The target is a minimum direct gap of 0.709 eV for LuZnAgP2 (P3m1), with a tolerance of 0.006 eV. The setting varied is strain along [0001] under uniaxial stress, and each point is calculated with PBEsol in VASP 6.6.1. Runs are restricted to -1, 0, +1 and +2 %, with no intermediate settings possible.

The first run, at 0 %, gives 0.805 eV. This is too high, and one run does not show which way to go. A second run at -1 % gives 0.838 eV. The last step went the wrong way, so the next run is at +1 %, on the other side. It gives 0.760 eV. A straight line through the two latest results crosses the target at roughly +2.3 %. With +2 % as the nearest available setting, the run gives 0.710 eV. This meets the target within the tolerance, which ends the search.